## Searching crystals of three elements for a target transverse speed of sound

Using PET-MAD-S 1.6 in UPET, the transverse speed of sound is calculated candidate by candidate until one of the 15 crystals of three elements comes within 0.100 km/s of 4.180 km/s. Earlier calculations give the volume per atom for every candidate, as listed here.

| candidate | volume per atom (Å³) |
|---|---|
| In5As2P3 (C2) | 26.759 |
| MgZnSe2 (P3m1) | 24.548 |
| CaMoO3 (cubic perovskite) | 12.113 |
| CdIrSi3 (I4mm) | 16.174 |
| LuScF6 (P2/m) | 12.838 |
| MgIn2O4 (spinel) | 12.749 |
| Sc2VN3 (P-3m1) | 10.188 |
| Na2AuSn (F-43m) | 21.098 |
| ZrV3C4 (R-3m) | 9.957 |
| Al2GaSb3 (I-4m2) | 29.343 |
| Ga3In2P5 (Cm) | 22.292 |
| Al3Ga4P7 (R3m) | 20.352 |
| ScNbMo2 (P2/m) | 17.351 |
| HfTiB2 (Pmc2_1) | 11.800 |
| Ag2AuPd (Pmm2) | 16.823 |

Among crystals of three elements, a larger volume per atom has mostly gone with a lower transverse speed of sound in earlier results, and the search uses this as a guide. First in line is Al2GaSb3, with a transverse speed of sound of 2.408 km/s. That is too low, so a crystal with a smaller volume per atom comes next: Al3Ga4P7, with 20.352 Å³. It gives 3.786 km/s. Drawing a straight line through the last two points, the target lies near a volume per atom of 17.781 Å³. The closest candidate left is ScNbMo2, at 17.351 Å³, with a result of 2.836 km/s. Contrary to the rule of thumb, ScNbMo2 took the value further from the target. Clearly volume per atom does not decide everything, and the search continues. Since the value is below the target, a candidate with a smaller volume per atom is chosen: Sc2VN3, at 10.188 Å³. Its result is 5.830 km/s. The last two results, joined by a straight line, point to a volume per atom near 14.136 Å³. Next is LuScF6, whose volume per atom of 12.838 Å³ is the closest remaining. The result is 2.832 km/s. By a linear estimate from the last two results, the target corresponds to a volume per atom of about 11.646 Å³. Among those left, HfTiB2 is nearest with 11.800 Å³. It gives 4.189 km/s. This crystal is the one that was looked for, found after six runs.